### The strain along [111] under uniaxial stress at which BN (zinc blende) attains a specified density

The density of BN (zinc blende) is to be brought to 3.56 g/cm³, within 0.01 g/cm³, by adjusting the strain along [111] under uniaxial stress. All runs use PBE+D4 in VASP 6.6.1. The runs were restricted to -3, -1.5, 0, +1.5 and +3 %, and no other settings can be evaluated.

A first calculation is made at 0 %, with the result 3.51 g/cm³. At this stage the result is too low. It is known that stretching a crystal usually lowers its density. The search therefore moves to -1.5 %, where the value is 3.56 g/cm³. This meets the target within the tolerance. The search concludes after two runs.